### Finding a crystal with a set Young's modulus among crystals that contain copper

Which of 14 crystals that contain copper has a Young's modulus of 147.60 GPa, within 6.00 GPa? The search answers this by calculating one candidate at a time with PET-OMat-S in UPET.

The volume per atom of each candidate is known from earlier calculations. The table lists these values.

| candidate | structure | volume per atom (Å³) |
|---|---|---|
| Al5Cu3Ir | Imm2 | 14.83 |
| CuAgAu2Sn2 | Immm | 19.83 |
| NiCu5Sn2 | Amm2 | 14.13 |
| Ce4CdCu2Au | Pmmm | 22.45 |
| InCuPI | I2_12_12_1 | 27.76 |
| CoNi2Cu | R-3m | 11.01 |
| Co6Ni5Cu | P3m1 | 10.86 |
| InCuSeS | C2 | 23.59 |
| Al4CuPt3 | R3 | 14.59 |
| MgZrCu2O4 | P-6m2 | 12.48 |
| CoNiCuPt | Pmmm | 12.42 |
| Ti2CuMo | P4/mmm | 15.27 |
| Ni2Cu3Ag | Pm | 12.39 |
| Al6CoNiCu2 | P3m1 | 14.24 |

For crystals that contain copper, earlier results link volume per atom and Young's modulus. A higher value of one mostly comes with a lower value of the other. The choice of candidates follows this.

Candidate 1 is CoNi2Cu, with a Young's modulus of 212.81 GPa. The target is lower than this. A larger volume per atom is needed. Ti2CuMo, with 15.27 Å³, yields 101.87 GPa. A linear estimate gives about 13.51 Å³ for the volume per atom. Among the remaining crystals, NiCu5Sn2 at 14.13 Å³ is nearest. It gives 112.31 GPa. This result is too low. A crystal with a smaller volume per atom is therefore next. This is Ni2Cu3Ag, with a volume per atom of 12.39 Å³. It gives 146.43 GPa. The target of 147.60 GPa is reached within the tolerance. This crystal is the answer, found after four runs.